# Worked exercise: setting the transverse strain of Ba2ZrPbO6 (P4/mmm) through the strain along [110] under uniaxial stress

The exercise asked at which strain along [110] under uniaxial stress the transverse strain of Ba2ZrPbO6 (P4/mmm) reached −0.47 %, within 0.05 %. Calculations with PET-OMat-S+D3(BJ) in UPET 0.3.1 were used to answer it. Calculations were limited to the settings -2, -1, +1 and +2 %.

Starting at −1 %, we found 0.26 %. The result so far was too high. Since a crystal that is stretched in one direction usually shrinks across it, the next run used +2 %, which gave −0.49 %. The result was close enough to −0.47 %, within the tolerance, and the search stopped here.